For GeN2 (Pa-3), we searched for the pressure at which the mean nearest-neighbour distance equals 1.6251 Å to within 0.0010 Å, using PBEsol as implemented in VASP 6.6.1. Only the settings 0, 5, 10, 15 and 20 GPa are accessible in these calculations.

We started at 0 GPa, which gives 1.6322 Å.

At this point the value is too high. It is known that pressure usually brings the atoms closer together. Following this, we chose 5 GPa, which gives 1.6255 Å.

This value is close enough to the target of 1.6251 Å, and no further runs are needed.